I search for the strain along [010] under uniaxial stress that brings the mean nearest-neighbour distance of GeSn (Pmm2) to 2.6589 Å ± 0.0010 Å, calculating with PBE in VASP. I can run calculations only at the following settings: -3, -2, -1 and 0 %.

I start at -1 % and obtain 2.6564 Å. The value so far is too low. Since stretching a crystal usually moves its atoms apart, I moved to 0 %, which gives 2.6617 Å. I found no setting that works. The target of 2.6589 Å lies between the results for -1 % and 0 %, which are neighbours in the list, yet both miss the tolerance. Closest: -1 %, with 2.6564 Å. Linear interpolation puts the target near -0.5 %.